Screening crystals of space group P4/mmm for a target value of the effective electron mass

Using AM05 in SIESTA, the effective electron mass is calculated for one candidate after another, in order to find which of 12 crystals of space group P4/mmm reaches 0.38 mₑ within 0.01 mₑ. Earlier calculations provide the minimum direct gap for every candidate, as shown below.

| candidate | minimum direct gap (eV) |
|---|---|
| KBaI2Br | 3.77 |
| Ba2ScTaO6 | 1.14 |
| MgZnO2 | 2.80 |
| BaSrH4 | 1.00 |
| Mg3ZnSe4 | 0.89 |
| RbMg4As2P | 1.45 |
| CaSn2PbO6 | 0.97 |
| ZrGe2SnO6 | 1.55 |
| YAlN2 | 0.42 |
| Sr2ZrPbO6 | 0.82 |
| Mg2ZrSnO6 | 0.97 |
| CsPbIF2 | 1.98 |

Since earlier results for crystals of space group P4/mmm show that a larger minimum direct gap mostly accompanies a larger effective electron mass, this relation serves as a guide in choosing among the candidates. The first crystal calculated is Mg3ZnSe4, with a result of 0.23 mₑ. Since the value is too low, a candidate with a larger minimum direct gap is chosen, namely CsPbIF2 (1.98 eV). The calculation gives 0.23 mₑ. As the value falls short of the target, the next candidate should have a larger minimum direct gap. This is KBaI2Br, at 3.77 eV, which gives 0.38 mₑ. This lies within the tolerance, and the crystal is accordingly the one sought.